Goal: the share of Ta replaced by Ti where TaC (rock salt)'s shear modulus comes to 191.1 GPa, within 2.0 GPa. Calculations are done with PBEsol in VASP 6.6.1. The choice of setting is limited to 25, 50, 75 and 100 %.

Start at 75 %. The result is 204.1 GPa.

This is too high. One run does not show which way to go. So a second run is made at 50 %. It gives 229.8 GPa.

This moved away from the target. So we go to the other side, to 100 %. The result is 190.3 GPa.

This meets the target 191.1 GPa. No further runs are needed.

Interpolation between the runs puts exactly 191.1 GPa at about 98.6 %.